### Finding a target longitudinal speed of sound within crystals of space group R3

Using PBEsol in the unnamed code, we calculate the longitudinal speed of sound of 13 crystals of space group R3 one by one until a value of 7.068 km/s, within 0.100 km/s, is found. As a starting point, the table below gives the volume per atom of each candidate, taken from earlier calculations.

| candidate | volume per atom (Å³) |
|---|---|
| Ru8SiGe7 | 13.94 |
| Ru4Si3C | 12.35 |
| Na2TaNbO6 | 11.88 |
| MgZn3Cd2O6 | 13.10 |
| YSc2InO6 | 12.48 |
| Si13Ge | 20.21 |
| ZnIn2SnO6 | 12.05 |
| Zr3Si3N8 | 11.65 |
| Al3InS6 | 18.20 |
| Sc3AlO6 | 10.69 |
| Al3Co4Si | 11.41 |
| Fe8Si7Ge | 10.84 |
| Sr2CaGa3Sn3H3 | 20.71 |

For crystals of space group R3, earlier results indicate that the longitudinal speed of sound is mostly lower when the volume per atom is larger. The search makes use of this. The search begins with Ru4Si3C. Its longitudinal speed of sound is 6.608 km/s. Since the result is too low, the next candidate should have a smaller volume per atom. We choose Fe8Si7Ge, with 10.84 Å³, and obtain 7.867 km/s. From the last two results, a linear estimate suggests a volume per atom of about 11.80 Å³. We therefore calculate Na2TaNbO6, whose volume per atom of 11.88 Å³ is the closest left, and obtain 6.072 km/s. The last two results define a straight line that reaches the target at a volume per atom of about 11.30 Å³. The nearest candidate still available is Al3Co4Si, with 11.41 Å³, and its result is 7.136 km/s. No further crystals need to be examined, since this one meets the target within the tolerance.